## Pressure as a control on the volume per atom of YGaIn2N4 (Pm)

The target is a volume per atom of 15.066 Å³ for YGaIn2N4 (Pm), within 0.030 Å³. We calculate with r2SCAN in VASP 6.6.1 to locate the pressure that gives it. Runs are available at 0, 1.5, 3 and 6 GPa and at no other setting.

The first run, at 3 GPa, gives 14.740 Å³. It is known that pressure lowers the volume per atom. As the present result is too low, the search continues with 1.5 GPa and finds 14.890 Å³. Drawing a straight line through the last two results places the target near −0.3 GPa. We take 0 GPa, the nearest setting we can use, and obtain 15.049 Å³. The value is close enough to the target, so the search concludes after three runs.

The table below lists every run described above, in the order we carry them out.

| pressure (GPa) | volume per atom (Å³) |
|---|---|
| 3 | 14.740 |
| 1.5 | 14.890 |
| 0 | 15.049 |